Sought: the share of Se replaced by S that gives InCuSe2 (I-42d) a volume per atom of 22.1 Å³ ± 0.2 Å³. Method: r2SCAN. Program: the unnamed code. Calculations are available only at 0, 25, 50, 75 and 100 %.

The search begins at 50 % with a result of 22.8 Å³. Above target, direction unknown. A second run at 75 % gives 22.0 Å³. The deviation from the target 22.1 Å³ is within the tolerance, so the search stops here.